The aim here is to find the biaxial strain in the (001) plane at which AlCu3Ag3Sn (Pm) attains a mean nearest-neighbour distance of 2.675 Å, to within 0.001 Å. The answer comes from calculations with r2SCAN, run in the unnamed plane-wave code. Within this study, a crystal can be computed at 0, +1.2, +2.4 and +3.6 % only.

Starting at 0 % gives a value of 2.664 Å. It is well established that stretching a crystal usually moves its atoms apart. As the current result was too low, the setting +1.2 % was the sensible next choice, and it returned 2.669 Å. On a linear estimate from the last two runs, the target lies near +2.6 %. The nearest setting on offer is +2.4 %, with a result of 2.672 Å. A linear estimate from the two most recent results points to roughly +3.6 %. The closest setting that can be used is +3.6 %, and it yields 2.676 Å. This meets the target within the tolerance, and four runs were needed in all.